The aim is to identify, among 9 crystals that contain phosphorus, a crystal whose density of states near the Fermi level is 0.176 states/eV per atom within 0.020 states/eV per atom. Candidates are calculated sequentially with WC, using PySCF. The calculations used structures previously relaxed with r2SCAN. The following table lists the mean atomic mass, already known, for each candidate.

\begin{tabular}{lr}
\hline
candidate & mean atomic mass (u) \\
\hline
IrPbAsP (P3m1) & 126 \\
RuPbAsP (P3m1) & 104 \\
MoP2 (Cmc2\_1) & 53 \\
RhPbAsP (P3m1) & 104 \\
Ga2PN (P3m1) & 46 \\
MoP2 (C2/m) & 53 \\
OsPbAsP (P3m1) & 126 \\
AlP (WC type) & 29 \\
AlP (rock salt) & 29 \\
\hline
\end{tabular}

Earlier results show that for crystals that contain phosphorus the density of states near the Fermi level is mostly higher when the mean atomic mass is higher. The choice of candidates follows this trend.

Starting with Ga2PN, the calculated density of states near the Fermi level is 0.084 states/eV per atom. This is below the target, so a crystal with a higher mean atomic mass is taken next: MoP2 (Cmc2_1), with a mean atomic mass of 53 u. It gives 0.171 states/eV per atom. The value is within the tolerance of the target, so this is the crystal that was looked for, and two runs were needed.